# Bi2Sb2Te3Se3 (Cm): adjusting share of Te replaced by S to reach a chosen volume per atom

Using SevenNet-l3i5+D3(BJ) in SevenNet 0.13.0, we look for the share of Te replaced by S at which the volume per atom of Bi2Sb2Te3Se3 (Cm) comes to 27.893 Å³, with a tolerance of 0.200 Å³. Our runs are limited to the settings 0, 33.3, 66.7 and 100 %.

We begin with a run at 66.7 %, which gives 27.272 Å³. The result falls short of the target. To find the direction, we need a second run, and at 100 % it gives 25.897 Å³. The last change takes us the wrong way. We therefore switch to 33.3 %, on the other side, and obtain 28.254 Å³. Settings 33.3 % and 66.7 % sit next to each other, and their results enclose 27.893 Å³. Neither one is close enough, so the search ends without a match. The nearest result comes from 33.3 % (28.254 Å³). Interpolating linearly between them gives about 46 %.